**Density of CdAs2 (I4_122) as a function of pressure**

We determine, with PET-MAD-S 1.6 calculations in UPET, the pressure that brings the density of CdAs2 (I4_122) to 5.870 g/cm³ within 0.010 g/cm³. Calculations are available only at 0, 0.5, 1 and 1.5 GPa.

The search begins at 0.5 GPa, with a result of 5.746 g/cm³. The value so far is too low. Since pressure raises the density, the next setting is 1 GPa, which gives 5.812 g/cm³. The last two runs, joined by a straight line, point to about 1.44 GPa. At 1.5 GPa, the nearest available setting, the result is 5.875 g/cm³. This meets the target of 5.870 g/cm³ within the tolerance, and no further runs are needed.